Target: an effective electron mass of 0.41 mₑ, within 0.02 mₑ, among 9 crystals of space group Cm that contain nitrogen. Each candidate is calculated in turn with r2SCAN+rVV10 in VASP 6.6.1. From earlier calculations, the band gap of each candidate is:

```
candidate	band gap (eV)
Y3Sc2Ga3N8	1.8
ScAlIn2N4	1.7
Y3Sc2In3N8	1.6
AlB2AsN2	1.6
Al3B4N7	3.4
AlB2SbN2	0.5
YSc4GaN6	0.8
CuCNO	2.5
NaCNO	5.1
```

As earlier results for crystals of space group Cm that contain nitrogen show, a larger band gap usually means a larger effective electron mass. Candidates are chosen with this in mind.

The first candidate is AlB2SbN2, and its effective electron mass comes out as 0.38 mₑ.

Next, YSc4GaN6, picked for its larger band gap of 0.8 eV because the last value was too low. It returns 0.29 mₑ.

Against expectation, YSc4GaN6 lands further from the target. Band gap alone does not decide the outcome, and the search goes on. With the result too low, the search moves to Y3Sc2In3N8, whose band gap is 1.6 eV, a larger value. It yields 0.41 mₑ.

Result within tolerance: Y3Sc2In3N8, with 0.41 mₑ. Runs made: three runs.